Calculations with PBEsol in CP2K are used to find the pressure at which the mean nearest-neighbour distance of GaAs (zinc blende) equals 2.42 Å to within 0.01 Å. Within this work, runs are possible at 0, 2, 4, 6 and 8 GPa and at no other settings.

The first run, at 0 GPa, gives 2.47 Å. It is known that pressure usually brings the atoms closer together. With the present value too high, the next run therefore uses 2 GPa, which yields 2.44 Å. Drawing a straight line through the last two results puts the target at about 3.3 GPa, so the next run is at 4 GPa, the nearest setting available. It gives 2.42 Å. The tolerance is satisfied at this point, which concludes the search.